For TaWSeS3 (P3m1) we seek the biaxial strain in the (0001) plane that brings its density to 7.701 g/cm³, allowing a tolerance of 0.030 g/cm³. The calculations are run with PBE+D3(BJ) in VASP. We are restricted to the settings -2, -1, 0, +1 and +2 %, since runs are possible at these and at no others.

Starting at -2 %, the result is 8.267 g/cm³. It is known that stretching a crystal usually lowers its density. With the present result too high, that points us towards -1 %, and the calculation there gives 8.125 g/cm³. From a linear estimate, about +2.0 % should hit the target. The closest available setting is +2 %, and its result is 7.718 g/cm³. This is within the tolerance, so the search stops here.